We determine the biaxial strain in its plane at which the minimum direct gap of Bi2BrClO2 (single layer) reaches 5.34 eV to within 0.02 eV, using GLLB-SC calculations performed with GPAW. The geometries used here were obtained from an earlier relaxation with r2SCAN. In the present work, only the settings -2, -1, 0, +1 and +2 % were accessible to calculation.

The first run, at -1 %, gives 5.25 eV. The first value is below the target, and a single point cannot show the trend. A run at -2 % therefore follows, giving 5.33 eV. With this result inside the tolerance, the search is complete after two runs in total.